## Pressure needed for a chosen lattice parameter c in GeC (wurtzite)

The aim here is to find the pressure at which GeC (wurtzite) has a lattice parameter c of 5.35 Å, give or take 0.01 Å. Each run uses GFN1-xTB in tblite. Runs can be done only at 0, 1.5, 3 and 4.5 GPa, and at no other settings.

The first run, at 0 GPa, gives 5.40 Å.

The value so far is too high. Since pressure usually shortens the lattice parameters, the next run uses 1.5 GPa, which gives 5.38 Å.

The last step went the right way but not far enough, so the next run goes further, to 3 GPa. It gives 5.37 Å.

Still not far enough, although the direction was right. At 4.5 GPa, the result is 5.35 Å.

That falls within tolerance, which finishes the search in four runs.

Here are all the runs from above, in the order they were carried out.

```
pressure (GPa)  c (Å)
0                5.40
1.5              5.38
3                5.37
4.5              5.35
```